The task is to find, among 13 crystals that contain phosphorus, a crystal whose formation energy is -0.5168 eV/atom to within 0.0300 eV/atom. I run LDA calculations in VASP 6.6.1 for one candidate after another.

From earlier calculations I already know the volume per atom of each candidate:

| candidate | structure | volume per atom (Å³) |
|---|---|---|
| GaP | zinc blende | 19.6 |
| In6Sb2As3P | Pmm2 | 29.0 |
| Al3Ga5As5P3 | P3m1 | 21.3 |
| Al5P2N3 | R-3m | 10.8 |
| Ga5SbAs2P2 | I-4m2 | 22.1 |
| SrAg4P2 | R-3m | 18.4 |
| MgGa5P4 | R3m | 21.0 |
| In3SbAsP | Imm2 | 28.5 |
| Ba2SbPO6 | Fm-3m | 12.8 |
| Ga3PN2 | Imm2 | 13.5 |
| AlGa3PN3 | P3m1 | 12.7 |
| In6As5P | P3m1 | 27.1 |
| B3P2N | Cmcm | 12.8 |

Earlier results on crystals that contain phosphorus link a larger volume per atom to a higher formation energy in most cases, and I rely on that when picking candidates.

I begin the search with GaP and obtain a formation energy of -0.4161 eV/atom. To bring the value down, I go to a crystal with a smaller volume per atom: SrAg4P2 (18.4 Å³). It gives -0.3142 eV/atom. For SrAg4P2 the result went against the rule of thumb and away from the target. This tells me that more than the volume per atom matters, and I go on with the search. Since the value is too high, I choose a crystal with a smaller volume per atom, namely Ga3PN2 at 13.5 Å³. Its result is -0.5104 eV/atom. So this is the crystal the search was after, and I stop here.